**Which of the crystals that contain scandium has the wanted minimum direct gap**

The aim is to find, among 10 crystals that contain scandium, one with a minimum direct gap of 2.5 eV, within 0.1 eV. Candidates are calculated one at a time with PW91 in Quantum ESPRESSO. Before these calculations, all structures were relaxed with PBEsol.

Below, the known mean atomic mass is given for each candidate.

\begin{tabular}{lr}
\hline
candidate & mean atomic mass (u) \\
\hline
YScO3 (P6\_3/mmc) & 36.37 \\
Y2Sc2InN5 (I4mm) & 45.26 \\
Sc2Al2InN5 (Immm) & 32.87 \\
ScAlInN3 (P3m1) & 38.13 \\
YSc3Ga3In2N9 (P31m) & 43.81 \\
K4ScTaCl12 (R-3m) & 44.87 \\
Y3Sc2GaN6 (P3m1) & 42.53 \\
ScZnAlO4 (R3m) & 28.76 \\
Sc3In2N5 (I4/mmm) & 43.45 \\
YScAlN3 (P3m1) & 33.81 \\
\hline
\end{tabular}

For crystals that contain scandium, earlier results indicate that the minimum direct gap is mostly smaller where the mean atomic mass is higher, which informs the choice of candidate.

1. YScO3 is the first candidate. Its minimum direct gap is 3.3 eV.
2. Y3Sc2GaN6 follows, as its mean atomic mass of 42.53 u is higher and the last result was too high. The result is 0.9 eV.
3. The last two results, joined by a straight line, suggest a mean atomic mass near 38.42 u. Next is ScAlInN3 (38.13 u), the closest remaining, with 2.3 eV.

The search ends without a match. Based on the results so far and the rule guiding the search, the wanted crystal should have a mean atomic mass between 36.37 u and 38.13 u, but none of the untried candidates falls in that range. The closest result was that of ScAlInN3, at 2.3 eV.